At which pressure does the Sommerfeld coefficient of SrRuO3 (I4/mcm) come to 7.641 mJ/(K²·mol of atoms), to within 0.020 mJ/(K²·mol of atoms)? Calculations with PBEsol+DMFT in w2dynamics 1.1.5 on the bands of Quantum ESPRESSO 7.5 are used to find out. All calculations used geometries relaxed beforehand with r2SCAN. DMFT describes the paramagnet at 600 K. Only the settings 0, 1.5, 3 and 4.5 GPa can be run.

The search starts at 0 GPa, with a result of 7.832 mJ/(K²·mol of atoms).

Because the first run was made at an end setting and gave a value above the target, the search can continue on one side only. The next run uses 3 GPa and gives 7.516 mJ/(K²·mol of atoms).

A straight line through the last two points meets the target at about 1.8 GPa, so the next run is at 1.5 GPa, the nearest available setting. It gives 7.637 mJ/(K²·mol of atoms).

The result is within the tolerance, so no further runs are needed. Total: three runs.

The table below gives the complete sequence of runs.

```
pressure (GPa)  Sommerfeld coefficient γ (mJ/(K²·mol of atoms))
0                                                         7.832
3                                                         7.516
1.5                                                       7.637
```